Task: find the pressure at which the density of BP (zinc blende) reaches 3.083 g/cm³, within 0.020 g/cm³. Calculations with PBEsol in Quantum ESPRESSO 7.5. Runs are available only at 0, 5, 10 and 20 GPa.

First run at 0 GPa gives 3.010 g/cm³.

Because pressure raises the density, a value that is too low calls for a step toward 10 GPa. Run at 10 GPa: 3.175 g/cm³.

A line through the last two results gives about 4.4 GPa. Nearest setting is 5 GPa, result 3.095 g/cm³.

That meets the tolerance. No further runs needed.